BaPbSO (R3m): adjusting strain along [0001] under uniaxial stress to reach a chosen band gap

Using LDA in Quantum ESPRESSO, we look for the strain along [0001] under uniaxial stress at which the band gap of BaPbSO (R3m) comes to 1.86 eV, with a tolerance of 0.01 eV. For the geometry, we rely on a prior relaxation with PBE. Our runs are limited to the settings -2, -1, 0, +1 and +2 %.

The search starts at 0 %, where the result is 1.80 eV.
The result falls short of the target. To find the direction, we need a second run, and at -2 % it gives 1.73 eV.
Drawing a straight line through the last two results, we place the target at about +1.7 %. At +2 %, the nearest setting we can use, the result is 1.86 eV.
The result falls within the tolerance, so no further run is needed.